The task is to find the pressure at which the lattice parameter a of Sc8AlInN10 (R-3m) reaches 3.1760 Å, within 0.0030 Å. This is answered by calculations with PBE in VASP 6.6.1. Only the settings 0, 3, 6, 9 and 12 GPa are available for the runs.

Starting at 0 GPa, the calculation gives 3.1914 Å.

The result so far is too high, and since pressure usually shortens the lattice parameters, the setting 6 GPa is the appropriate next step. It gives 3.1617 Å.

Taking the last two runs and assuming a straight line, the target is expected near 3.1 GPa. The nearest possible setting is 3 GPa, and it gives 3.1761 Å.

The target is thus met within the tolerance, and the search concludes after three runs.